Setting the in-plane stress of HfTiN2 (C2) through the biaxial strain in the (001) plane

Target: an in-plane stress of 9.2 GPa for HfTiN2 (C2), within 0.9 GPa. The setting varied is biaxial strain in the (001) plane, and each run is carried out with PET-MAD-S 1.6 in UPET 0.3.1. The workflow supports runs at the following settings only: -2.4, -1.2, +1.2 and +2.4 %.

The first run, at -1.2 %, gives -4.7 GPa. Because more stretching needs more tensile stress and the current value is too low, the workflow selects +1.2 % as the next setting. It returns 4.6 GPa. A linear estimate from the last two results puts the target at roughly +2.4 %, so the next run is at +2.4 %. It gives 9.1 GPa. That is within the tolerance of the target value, and no further runs are needed.